**Finding the biaxial strain in the (010) plane that gives Si2N2O (Cmc2_1) a chosen maximum zone-centre phonon frequency without LO shift**

We seek the biaxial strain in the (010) plane at which Si2N2O (Cmc2_1) has a maximum zone-centre phonon frequency without LO shift of 1063.8 cm⁻¹, to within 2.0 cm⁻¹, and determine it with PET-OMat-S calculations in UPET. For this question the available settings are -3, -2, -1 and 0 %, and the answer must be drawn from among them.

We begin at 0 % and obtain 1046.7 cm⁻¹.

A value that is too low at the very edge of the range leaves only one side to search. Of the settings on that side, −1 % comes next. It gives 1063.8 cm⁻¹. This is close enough to the target, and no further run is needed.